**Step by step: reaching a chosen change in volume per atom in KTcO4 (I4_1/a) by changing the pressure**

Our question is simple to state: what pressure brings the change in volume per atom of KTcO4 (I4_1/a) to -26.543 %, to within 0.700 %? Calculations with MACE-MPA-0 in MACE 0.3.16 will tell us. Runs are available at 3, 6, 9 and 12 GPa and at no other settings.

The first run, at 3 GPa, gives -11.850 %. The value from the first run, made at the end of the range, is too high. The remaining settings all lie on one side, so 9 GPa comes next. It yields -22.858 %. Drawing a straight line through the last two results, we expect the target near 11.0 GPa. We run at 12 GPa, the closest setting we can use, and get -26.148 %. This is close enough: 12 GPa gives -26.148 %, so the target of -26.543 % is met after three runs.